Matching a required elastic constant C44 within a set of crystals of space group P6/mmm

This record addresses the following question: which of 12 crystals of space group P6/mmm has an elastic constant C44 of 59 GPa, within 9 GPa? The elastic constant C44 is calculated for one candidate at a time with PET-OMAD-S in UPET.

Earlier calculations give the following values of volume per atom for the candidates.

```
candidate  volume per atom (Å³)
Hf3TaB8                   9.525
ScH2Cl                   13.058
TiB2                      8.374
Ti                       16.452
Sb                       28.051
InNi                     16.813
InAg                     22.131
NaZn2                    17.860
TaGa2                    15.669
WO3                      15.049
NaHg2                    23.253
TiNbB4                    8.725
```

Among crystals of space group P6/mmm, a larger volume per atom has mostly gone with a lower elastic constant C44 in earlier results, and the search uses this as a guide.

Hf3TaB8 is taken first. Its elastic constant C44 comes out as 228 GPa.

As the result exceeds the target, the next candidate should have a larger volume per atom. NaZn2, with 17.860 Å³, yields 16 GPa.

A straight line through the last two results puts the target at a volume per atom of about 16.169 Å³. Of the remaining candidates, Ti comes nearest (16.452 Å³) and gives 37 GPa.

On a straight line through the last two points, the target corresponds to a volume per atom of approximately 14.977 Å³. The nearest remaining crystal, WO3 (15.049 Å³), gives 57 GPa.

As the result falls within the tolerance, this crystal is the one the search was for.